Looking for a target band gap among crystals that contain sulfur

This search goes through 14 crystals that contain sulfur to find one with a band gap of 1.986 eV, within 0.100 eV. The band gap is calculated for one candidate at a time, using GLLB-SC in GPAW 26.7.0. The crystal structures had been relaxed with PBE before these calculations.

Here are the candidates with their known mean atomic mass:

```
candidate          mean atomic mass (u)
ZnCd3Se3S (Pm)                     83.9
Zn2CdSe2S (Cm)                     72.2
SiGe2PbS5 (Cm)                     60.1
Mg2Zn2SeS3 (Amm2)                  44.3
Zn7HgS8 (Pm)                       57.2
Ba2S3 (I4_1md)                     74.2
Zr3HfS8 (P1)                       59.1
HfTl2As2S6 (P-3)                   84.5
Mg3CdS4 (P-43m)                    39.2
Zn2SeS (Ima2)                      60.4
Pb4SeS3 (Pm-3m)                   125.5
Zn7HgSe4S4 (Pm)                    68.9
PtSn3S8 (R-3m)                     67.3
Pb3Se2S (Immm)                    135.3
```

To choose among the candidates, we lean on earlier results for crystals that contain sulfur. In those, a higher mean atomic mass mostly came with a smaller band gap.

1. Starting with ZnCd3Se3S, we get 1.527 eV.
2. Too low, so the next candidate should have a lower mean atomic mass. We take Zn2CdSe2S (72.2 u) and get 1.938 eV.

This crystal meets the target of 1.986 eV within the tolerance, and the search ends.